# BaSrZrHfO6 (Pmmm): pressure required for a target change in volume per atom

The change in volume per atom of BaSrZrHfO6 (Pmmm) is to be brought to -4.49 % (tolerance 0.20 %) by varying the pressure. Each run uses PBEsol in the unnamed code. Available settings for the runs: 2.5, 5, 7.5 and 10 GPa. No other values can be run.

The first calculation, at 10 GPa, yields -5.20 %.

The starting setting was the end of the available range, and its value was too low. The search can move in one direction only. Next: 7.5 GPa, giving -4.03 %.

The target -4.49 % falls between the results of the neighbouring settings 7.5 GPa and 10 GPa. Neither is within tolerance. Best available: 7.5 GPa, -4.03 %. By linear interpolation the target would be reached near 8.5 GPa.